Finding the biaxial strain in the (001) plane that gave CdGeAs2 (Amm2) a set volume per atom

Aim of this series: the biaxial strain in the (001) plane giving CdGeAs2 (Amm2) a volume per atom of 27.054 Å³ within 0.040 Å³, found from runs with PBE in the unnamed code. Only the settings -2, -1, 0, +1 and +2 % were available for runs.

A first calculation at 0 % gave 26.858 Å³. Since the value was too low and stretching a crystal usually gives it more volume, the setting was moved to +2 %. That run gave 27.249 Å³. The last two results, joined by a straight line, put the target near +1.0 %. The next run was at +1 %, the closest available, and gave 27.060 Å³. The result lay within the tolerance, so the search stopped there.